What we want is the biaxial strain in the (001) plane at which CuAg2Sn (P2_1/m) has a density of 9.76 g/cm³, give or take 0.01 g/cm³. To find it, we run PBEsol calculations in the unnamed plane-wave code. Our options for the calculation are 0, +1, +2 and +3 %. Any answer has to be one of these.

Our first run is at 0 %, and it returns 9.85 g/cm³.

With the value too high, and given that stretching a crystal usually lowers its density, the next setting to try is +2 %. It gives 9.76 g/cm³.

Here the result is inside the tolerance, and the search is done after two runs.